We want to find, among 9 crystals that contain phosphorus, one with a minimum direct gap of 0.6 eV (within 0.1 eV). Each candidate is calculated in turn using r2SCAN in Quantum ESPRESSO. For the structures themselves, a relaxation with PBE was done first, and these calculations start from it.

The mean atomic mass is already known for every candidate, as listed below.

| candidate | mean atomic mass (u) |
|---|---|
| Cs2Rb2PI (R-3m) | 99.1 |
| TaV2PO10 (Pm) | 33.8 |
| K2AuP (Cmcm) | 76.5 |
| NaLiNbPS6 (R3) | 34.6 |
| BaBPF10 (P-62m) | 28.4 |
| Mn2PI (R-3m) | 66.9 |
| Mg2PBr (P3m1) | 39.9 |
| K4P3Br3 (Cm) | 48.9 |
| Na2AuP (Cmcm) | 68.5 |

Earlier results show that, for crystals that contain phosphorus, those with a higher mean atomic mass mostly have a smaller minimum direct gap. The choice of candidates follows this. The first candidate, Mn2PI, gives 1.9 eV. This is too high. Going to a higher mean atomic mass leads to Na2AuP, at 68.5 u, which gives 0.6 eV. With this result the crystal counts as a match for 0.6 eV, and no further candidates need to be checked.